At which pressure does the lattice parameter a of Cd2Ag4GeSnS8 (Pm) come to 6.67 Å, within 0.01 Å? Calculations with r2SCAN, run in VASP 6.6.1, are used to find out. The settings open to calculation are limited to 0, 1.5, 3 and 4.5 GPa.

The search begins at 0 GPa, which gives 6.71 Å. At this stage the result is too high. It is known that pressure usually shortens the lattice parameters, so the search moved to 3 GPa, which gave 6.64 Å. The last two runs, joined by a straight line, reach the target at approximately 1.7 GPa. The next run is therefore at 1.5 GPa, which gives 6.67 Å. As this is within the tolerance around the target, the search ends.